# Search for a given Debye temperature among crystals that contain tin

The question was which of 15 crystals that contain tin had a Debye temperature of 372.49 K, within 20.00 K. The Debye temperature was calculated for one candidate at a time with PET-MAD-S 1.6 in UPET 0.3.1. Values of volume per atom from earlier calculations were available for all candidates and are given below.

```json
[
  {"candidate": "Si2Sn2Se7S", "structure": "P1", "volume per atom (Å³)": 28.551},
  {"candidate": "ZnCdSn2As4", "structure": "I-4", "volume per atom (Å³)": 26.802},
  {"candidate": "CaSn3Se4", "structure": "Pm-3m", "volume per atom (Å³)": 27.174},
  {"candidate": "SnPbB12", "structure": "P4/mmm", "volume per atom (Å³)": 10.358},
  {"candidate": "Si5Ge6Sn", "structure": "C2", "volume per atom (Å³)": 22.461},
  {"candidate": "InAg2Sn", "structure": "Cmmm", "volume per atom (Å³)": 20.944},
  {"candidate": "MoSn3S8", "structure": "R-3m", "volume per atom (Å³)": 23.616},
  {"candidate": "CuAgHgSnSe4", "structure": "I-4", "volume per atom (Å³)": 26.410},
  {"candidate": "HfGe2SnO8", "structure": "I-4", "volume per atom (Å³)": 10.332},
  {"candidate": "Ge2SnTe2Se", "structure": "P3m1", "volume per atom (Å³)": 28.278},
  {"candidate": "Ge2SnC3", "structure": "Imm2", "volume per atom (Å³)": 13.241},
  {"candidate": "Si3Sn", "structure": "P-4m2", "volume per atom (Å³)": 23.483},
  {"candidate": "Th2Sn", "structure": "I4/mcm", "volume per atom (Å³)": 30.461},
  {"candidate": "LaSn3", "structure": "Cu3Au type", "volume per atom (Å³)": 27.172},
  {"candidate": "Cu3Ag2PdSn2", "structure": "Pm", "volume per atom (Å³)": 15.939}
]
```

In earlier results for crystals that contain tin, those with a larger volume per atom tended to have a lower Debye temperature. Candidates were chosen with this in mind.

For the first candidate, CaSn3Se4, the result was 245.56 K.

Too low. The search moved to a smaller volume per atom and chose Si5Ge6Sn, at 22.461 Å³, which gave 370.18 K.

The crystal therefore met the requirement, and the search stopped here.